### Search over share of N replaced by C for a wanted lattice parameter a of Ga3AlN4 (Cmmm)

For Ga3AlN4 (Cmmm), the share of N replaced by C was sought at which the lattice parameter a equalled 5.934 Å to within 0.002 Å. The runs used PET-OMat-S+D3(BJ) in UPET. Runs were possible only at the following settings: 0, 6.25, 12.5 and 25 %.

A first calculation was made at 6.25 %. The result was 5.939 Å. The value was above the target. Since one run gave no direction, a second run followed at 25 %, giving 6.020 Å. The step had moved the value the wrong way. A run on the other side, at 0 %, gave 5.927 Å. The search ended without a setting that met the tolerance. The target of 5.934 Å lay between the results for the neighbouring settings 0 % and 6.25 %, but neither was close enough. The closer of the two was 6.25 %, with 5.939 Å. A straight line between the two results reached the target at about 3.6 %.